Our task is to find the share of Ga replaced by Al that brings the lattice parameter a of Ga2PN (Cm) to 3.52 Å, within 0.01 Å. Each trial is a calculation with HSE06, run in VASP 6.6.1. Not every setting can be computed. The runs are limited to 0, 37.5, 62.5, 87.5 and 100 %.

The search begins at 37.5 %, and this run gives 3.50 Å. The result is too low, but one point alone does not show the direction. A second run at 0 % gives 3.52 Å. This is within the tolerance of the target, so the search ends after two runs.